Finding the wanted estimated Vickers hardness among crystals of space group P3m1

You want to know which of 12 crystals of space group P3m1 comes to an estimated Vickers hardness of 3.8 GPa, give or take 0.5 GPa. I work through them one at a time with PET-MAD-S 1.6 in UPET.

Here is the mean nearest-neighbour distance for each candidate, as known from earlier calculations.

| candidate | mean nearest-neighbour distance (Å) |
|---|---|
| Ga2InAs3 | 2.4815 |
| GaInAsP | 2.4378 |
| Al3Ga3Sb5As | 2.6090 |
| In6PN5 | 2.1882 |
| Al2InPN2 | 2.0435 |
| GaIn2Sb3 | 2.7426 |
| Si5C | 2.1248 |
| Al2GaAs2N | 2.1976 |
| B3SbAsP | 2.0420 |
| GaBN2 | 1.6543 |
| Al2GaSb3 | 2.6688 |
| B4Sb2AsP | 2.1043 |

Earlier results for crystals of space group P3m1 show that those with a larger mean nearest-neighbour distance mostly have a lower estimated Vickers hardness, and I use that to guide the choice. First comes Ga2InAs3. Its estimated Vickers hardness is 5.1 GPa. That is too high, so I take a crystal with a larger mean nearest-neighbour distance next: Al3Ga3Sb5As, whose mean nearest-neighbour distance is 2.6090 Å. It gives 4.7 GPa. Too high, so I move to a larger mean nearest-neighbour distance. Al2GaSb3 has 2.6688 Å and comes out at 4.0 GPa. That is within the tolerance, so this is the crystal the search was for.